The task is to find, among 14 sheets that contain tin, one with an energy above the bulk of 0.175 J/m² to within 0.003 J/m². I run r2SCAN+D3(BJ) in the unnamed plane-wave code for one candidate after another. From earlier calculations I already have the mean nearest-neighbour distance for every candidate:

```
candidate           form  mean nearest-neighbour distance (Å)
MgSn2O3         2 layers                                2.090
GeSn2Se5S   single layer                                2.584
ZnSnSe2         2 layers                                2.546
Sn2AsPCl2       3 layers                                2.406
Sn2SeS3         2 layers                                2.596
VSnS4           2 layers                                2.408
ZnSn3O4         3 layers                                2.073
PtSn2Se2S4      2 layers                                2.483
NbSnS4          2 layers                                2.474
ZrHfSn2S8       2 layers                                2.540
SnS2        single layer                                2.570
Nb2Sn3S10   single layer                                2.469
Ga2SnI6         2 layers                                2.629
BaSnF4          2 layers                                2.317
```

Earlier results for sheets that contain tin show that those with a larger mean nearest-neighbour distance mostly have a smaller value of energy above the bulk. I use this to choose the next candidate. The first candidate is ZnSnSe2, with an energy above the bulk of 0.367 J/m². Above the target. A crystal with a larger mean nearest-neighbour distance comes next, Ga2SnI6 with 2.629 Å, giving 0.175 J/m². With this crystal the search is complete after two runs.